The aim is to find the pressure at which the lattice parameter c of InGaZnO4 (R3m) reaches 25.285 Å, to within 0.020 Å. The lattice parameter c is calculated with PBEsol in the unnamed plane-wave code. Calculations are available only at the following settings: 0, 2.5, 5 and 10 GPa.

At 5 GPa, the first run yields 25.507 Å. It is known that pressure usually shortens the lattice parameters. With the current value too high, the next run therefore uses 10 GPa and returns 25.289 Å. The result agrees with the target of 25.285 Å within the tolerance, so the search stops here.